Which biaxial strain in the (110) plane gives GaCuSe2 (I-42d) a volume per atom of 21.832 Å³, to within 0.030 Å³? r2SCAN runs in the unnamed plane-wave code settle this. Only the settings 0, +0.75, +1.5 and +2.25 % are available for runs.

First run: +0.75 %, giving 22.024 Å³. The result so far is too high. As stretching a crystal usually gives it more volume, the search moves to 0 %, which yields 21.813 Å³. This matches the target of 21.832 Å³ within the tolerance, so the search ends after two runs. Interpolation between the runs puts exactly 21.832 Å³ at about +0.068 %.